## Finding the pressure that gives K2S (antifluorite) the density we want

Here is how I looked for the pressure that brings the density of K2S (antifluorite) to 2.16 g/cm³, within 0.02 g/cm³. All runs used PBEsol in the unnamed plane-wave code. Only -2, -1, 0, 0.3, 0.7, 1.5, 3, 5, 7.5 and 10 GPa are available as settings for these runs.

At 0 GPa, the first result was 1.86 g/cm³. With the current value too low, and given that pressure raises the density, the sensible next step was 1.5 GPa. It produced 1.98 g/cm³. From a linear estimate through the last two runs, the target should be at about 3.75 GPa. At 3 GPa, the nearest available setting, the result was 2.08 g/cm³. A straight line through the last two runs reaches the target at about 4.20 GPa. The nearest setting available is 5 GPa, which gave 2.20 g/cm³. Neither of the adjacent settings 3 GPa and 5 GPa gets within the tolerance, although 2.16 g/cm³ lies between what they give. The best of them is 5 GPa, with 2.20 g/cm³. By linear interpolation the target would be reached at about 4.33 GPa, which is not one of the available settings.

Below is a table of all the runs described above, in the order I made them.

| pressure (GPa) | density (g/cm³) |
|---|---|
| 0 | 1.86 |
| 1.5 | 1.98 |
| 3 | 2.08 |
| 5 | 2.20 |